# Finding the share of I replaced by Br that gives CsSnI3 (cubic perovskite) a desired mean nearest-neighbour distance

At which share of I replaced by Br does the mean nearest-neighbour distance of CsSnI3 (cubic perovskite) come to 3.260 Å, within 0.010 Å? We settle this by calculations with PET-OMat-S in UPET 0.3.1. Calculations are available only at the following settings: 0, 33.3, 66.7 and 100 %.

Starting at 0 %, the result is 3.410 Å. Starting at the limit of the range, the first run gave too high a value. The remaining settings all lie on one side of it. Of these, 33.3 % comes next. Its run gives 3.302 Å. That moved in the right direction without reaching the target. A run further on, at 100 %, gives 3.195 Å. A straight line through the last two runs reaches the target at about 59 %. The nearest available setting is 66.7 %, which gives 3.236 Å. The search ends without a match. The target of 3.260 Å lies between the results for 33.3 % and 66.7 %, two neighbouring settings, yet neither is close enough. Of the two, 66.7 % comes nearest, with 3.236 Å. Interpolating linearly between them places the target at roughly 55 %.